Dependence of the lattice parameter a of MgO (rock salt) on the share of O replaced by S

This section describes how I searched for the share of O replaced by S at which the lattice parameter a of MgO (rock salt) equals 4.778 Å within 0.050 Å, with calculations at the PBEsol level in VASP. Only 0, 25, 50 and 100 % can be used as settings.

The first run, at 100 %, gives 5.178 Å. First run: an extreme setting, and the value is too high. There is nothing further out in that direction, so the search moves the other way. 50 % gives 4.792 Å. This falls within the tolerance, which ends the search after two runs.